Using the unnamed code and r2SCAN, we look for the biaxial strain in the (010) plane at which the calculated maximum zone-centre phonon frequency without LO shift of Cu3Sn (Pmmn) equals 237.8 cm⁻¹, allowing a deviation of 1.0 cm⁻¹. You are limited to the settings -3.6, -2.4, -1.2 and 0 %, and no runs can be made at values in between.

As a starting point we take 0 %, and the result is 219.6 cm⁻¹. Run one took an extreme setting and fell short. Settings on one side are all that is left. Trying −2.4 % gives 238.4 cm⁻¹. That is close enough to the target of 237.8 cm⁻¹, and the search stops after two runs. An interpolation between the runs places the exact value of 237.8 cm⁻¹ at about −2.32 %.